# Finding the biaxial strain in the (001) plane that gives KLaTi2O6 (P4/mmm) a chosen mean nearest-neighbour distance

This search looks for the biaxial strain in the (001) plane that gives KLaTi2O6 (P4/mmm) a mean nearest-neighbour distance of 2.0866 Å. The tolerance is 0.0020 Å. Each run uses PET-OMat-S+D3(BJ) in UPET. The search is limited to -2.4, -1.2, 0, +1.2 and +2.4 %. Runs cannot be made at any other setting.

First run: at 0 %, the value is 2.1014 Å. The value so far is too high. It is known that stretching a crystal usually moves its atoms apart. The next setting is therefore -1.2 %. It gives 2.0932 Å.

The last two runs suggest, on a straight line, a setting of about -2.2 %. The nearest available one is -2.4 %. At -2.4 %, the value is 2.0858 Å. This lies within the tolerance. The search took three runs.